# Control of change in volume per atom in Si7GeC6 (R3m) by pressure

For Si7GeC6 (R3m), the pressure is varied until the calculated change in volume per atom equals −8.097 % within 0.200 %. All runs use rev-vdW-DF2 in VASP. Calculations are available only at the following settings: 2, 4, 6 and 8 GPa.

The first run, at 6 GPa, gives −6.337 %.

This is above the target. As a single run does not show in which direction to move, a second run is made at 2 GPa. It gives −4.027 %.

Using a linear estimate from the last two runs, the target lies at about 9.0 GPa. The nearest available setting, 8 GPa, gives −8.229 %.

This meets the tolerance, and the search is complete after three runs.